Here 11 silver-doped crystals are searched for a change in volume per atom of 1.0 %, within 0.1 %, with one candidate at a time calculated by r2SCAN in VASP.

Values of the distance to the site's neighbours for all candidates are available from earlier calculations and appear below.

| candidate | crystal structure | defect | mean distance to neighbours (Å) |
|---|---|---|---|
| MgZnO2 | R3m | Ag-doped, cell of 32 atoms | 2.187 |
| MgZn2Te3 | P3m1 | Ag-doped, cell of 24 atoms | 2.755 |
| InN | zinc blende | Ag-doped, cell of 32 atoms | 2.234 |
| Al2Pt | antifluorite | Ag-doped, cell of 24 atoms | 2.635 |
| PbTe | rock salt | Ag-doped, cell of 32 atoms | 3.150 |
| Hg2Pt | P4/mmm | Ag-doped, cell of 24 atoms | 2.859 |
| Cd5Te3Se2 | R3m | Ag-doped, cell of 30 atoms | 2.744 |
| Zr2Ir | I4/mcm | Ag-doped, cell of 24 atoms | 2.875 |
| CaMgF4 | P4/mmm | Ag-doped, cell of 24 atoms | 2.315 |
| Cu | fcc | Ag-doped, cell of 27 atoms | 2.591 |
| Mg3Zn5Te8 | Pmm2 | Ag-doped, cell of 32 atoms | 2.748 |

The choice is guided by earlier results for silver-doped crystals: in these, a larger distance to the site's neighbours mostly comes with a smaller change in volume per atom.

The search starts with Ag-doped Cu, which gives 2.0 %. With the result above the target, Ag-doped Hg2Pt is chosen for its larger distance to the site's neighbours of 2.859 Å. It gives 0.8 %. Linear estimation from the last two results suggests a distance to the site's neighbours of about 2.814 Å. Nearest among those left is Ag-doped MgZn2Te3, with 2.755 Å, which gives -0.7 %. Here the rule of thumb fails: Ag-doped MgZn2Te3 moved the result away from the target, and the distance to the site's neighbours is clearly not all that counts. The search proceeds. Next, because the value is too low, comes Ag-doped Al2Pt, whose distance to the site's neighbours of 2.635 Å is smaller. Its result is 1.0 %. Since this is within the tolerance of the target value, this crystal is the one that was looked for, found after four runs.